The aim of this search is a density of states near the Fermi level of 0.491 states/eV per atom within 0.010 states/eV per atom among 11 crystals that contain oxygen. The density of states near the Fermi level of each candidate was calculated individually with vdW-DF2 in SIESTA. The crystal structures had been relaxed with PBE before these calculations. Each candidate's mean atomic mass is known in advance, as shown in the table below.

| candidate | mean atomic mass (u) |
|---|---|
| La2NiO4 (I4/mmm) | 57 |
| CsTiSeO (Pmm2) | 69 |
| KLaNb2O6 (P4/mmm) | 46 |
| La2CrO4 (I4/mmm) | 56 |
| HfIn2CdO6 (P-6m2) | 62 |
| YTiO3 (cubic perovskite) | 37 |
| TiVO4 (Cmmm) | 27 |
| YTiO3 (P6_3/mmc) | 37 |
| MgCu3O4 (P-43m) | 35 |
| YTiO3 (R-3c) | 37 |
| KScNb2O6 (P4/mmm) | 37 |

To choose among the candidates, I relied on earlier results for crystals that contain oxygen: in these, the density of states near the Fermi level is mostly lower where the mean atomic mass is higher.

Starting with YTiO3 (R-3c), I obtain 0.351 states/eV per atom. Because this is too low, I picked TiVO4 next, with a lower mean atomic mass (27 u). The calculation yields 0.486 states/eV per atom. This crystal is therefore the one I was looking for.